Matching a wanted band gap within crystals that contain arsenic: a computational search

Using VASP with BLYP, we calculate the band gap of 13 crystals that contain arsenic, one at a time, until one reaches 1.57 eV within 0.06 eV. We used structures previously relaxed at the PBEsol level.

Each candidate's mean atomic mass is already available, as shown below.

```
candidate,structure,mean atomic mass (u)
SrPdAs,P6_3/mmc,89.7
Al5Ga2As7,C2,57.1
Ga5AsP4,R3m,54.7
AlInBiAs,Pmm2,106.4
ScBAsP,R3m,40.4
In5AsP4,R3m,77.3
Ba8As4H2O,I4/mmm,94.4
ZnSnSbAs,R3m,95.2
MnZnAs,P4/nmm,65.1
Al5AsP4,R3m,33.4
Al2In2BiSbAs2,Pmm2,95.5
BiAsO4,I4_1/a,58.0
AlGa2AsP2,P3m1,50.5
```

Since earlier results for crystals that contain arsenic mostly pair a higher mean atomic mass with a smaller band gap, we choose candidates accordingly. The first result, for Al2In2BiSbAs2, is 0.00 eV. The value is too low, and Ga5AsP4, having a lower mean atomic mass of 54.7 u, is therefore examined. It gives 1.29 eV. Fitting a straight line to the last two results gives a mean atomic mass near 45.8 u. Running AlGa2AsP2, at 50.5 u, yields 1.32 eV. The result is below the target. Next is ScBAsP, with a lower mean atomic mass of 40.4 u, giving 0.46 eV. Against expectation, ScBAsP moved the result away from the target. The mean atomic mass is clearly only part of the picture, and we continue. Since the value falls short, we try Al5AsP4, whose mean atomic mass is lower at 33.4 u. It gives 1.53 eV. That matches the target of 1.57 eV, so this is the crystal sought.